Runs with MACE-MPA-0+D3(BJ) in MACE 0.3.16 are made on 12 crystals that contain selenium, one candidate at a time, to find one with a maximum zone-centre phonon frequency without LO shift of 266 cm⁻¹ to within 3 cm⁻¹. Earlier calculations give the following values of mean nearest-neighbour distance for the candidates.

| candidate | structure | mean nearest-neighbour distance (Å) |
|---|---|---|
| HfSnSe2S2 | Pm | 2.587 |
| W2Mo2TeSe7 | Pm | 2.544 |
| MgCdSeS | R3m | 2.499 |
| Zn4Se3S | R3m | 2.407 |
| NaNbSe3 | R3c | 2.537 |
| GaInSeS | P-6m2 | 2.512 |
| Hg3SeS2 | P3m1 | 2.583 |
| Mn2CuSbSe4 | Cm | 2.459 |
| Al4Se3S | P3m1 | 2.411 |
| Ga2In2TeSe3 | P3m1 | 2.600 |
| HfPtSe3S | Pm | 2.502 |
| Cd3Hg3Se5S | P3m1 | 2.640 |

The choice is steered by earlier results for crystals that contain selenium, in which mean nearest-neighbour distance and maximum zone-centre phonon frequency without LO shift mostly move in opposite directions, a larger mean nearest-neighbour distance going with a lower maximum zone-centre phonon frequency without LO shift.

We begin with HfSnSe2S2. Its maximum zone-centre phonon frequency without LO shift is calculated as 302 cm⁻¹.

Too high. Moving to a larger mean nearest-neighbour distance, we try Cd3Hg3Se5S (2.640 Å), which gives 252 cm⁻¹.

Linear estimate from the last two results: a mean nearest-neighbour distance of about 2.625 Å. The closest remaining candidate is Ga2In2TeSe3, at 2.600 Å, which gives 268 cm⁻¹.

This is the crystal we were looking for, so the search stops here.